Finding the biaxial strain in the (001) plane that gives Cs3AuGe4 (Pmmn) the wanted volume per atom

The question here is at which biaxial strain in the (001) plane the volume per atom of Cs3AuGe4 (Pmmn) reaches 36.05 Å³, within 0.10 Å³. I answer it with calculations using r2SCAN in VASP. For reference, the settings that can be run are -1.2, 0, +1.2 and +2.4 %. Values in between cannot be computed directly.

The run at 0 % comes out at 36.74 Å³. So far the result is too high. It is known that stretching a crystal usually gives it more volume. That points to -1.2 % as the next setting, and it gives 35.98 Å³. That is close enough to the target of 36.05 Å³, and the search stops after two runs.